We want the biaxial strain in the (11-20) plane that brings the minimum direct gap of Zn2SiSnO6 (R3) to 1.92 eV. A deviation of up to 0.03 eV is accepted. The runs use PBEsol, in SIESTA 5.4.2. Only a fixed set of settings is allowed: 0, +1.2, +2.4 and +3.6 %.

At +3.6 %, the starting point, the value is 1.40 eV. The first setting was the outermost one available. Its value was too low. So the remaining choices all lie on one side. We try +2.4 % next and obtain 1.58 eV.

Fit a straight line to the last two points. It meets the target at about +0.1 %. So the next run is at 0 %, the nearest setting, and gives 1.92 eV. That lies within the tolerance. The search is complete after three runs.

The table below lists every run described above, in the order in which they were made.

```
strain (%),minimum direct gap (eV)
3.6,1.40
2.4,1.58
0,1.92
```